Using VASP with PBE, candidates among 14 crystals of space group I4/mmm are calculated one by one until one has a density of 9.7 g/cm³, within 0.3 g/cm³. Already available for all candidates is the mean atomic mass:

```
candidate  mean atomic mass (u)
HfSi4                     58.17
Pb2CO2                    91.68
I                        126.90
Zn2BeS2O                  36.65
PtGe                     133.86
HfB2                      66.70
Ca2Zr2N                   55.32
K4SBr2                    49.75
Ga2Cl                     58.30
Na2ReP2                   58.83
TaGa3                     97.53
Li2AlO2                   14.57
KCaZn4                    56.78
Mg7Te                     37.22
```

Among crystals of space group I4/mmm, a higher mean atomic mass mostly goes with a higher density, according to earlier results. The choice follows this. For Na2ReP2, taken first, the density is 6.2 g/cm³. The result is below target. Next comes TaGa3, whose mean atomic mass is higher at 97.53 u, and it gives 10.1 g/cm³. The last two results, joined by a straight line, point to a mean atomic mass of about 93.56 u. Taking Pb2CO2, at 91.68 u, gives 8.5 g/cm³. Search ends without a match. From the results so far and the rule guiding the search, the wanted crystal should have a mean atomic mass between 91.68 u and 97.53 u, but none of the untried candidates falls in that range. Closest result: TaGa3, with 10.1 g/cm³. Total: three runs.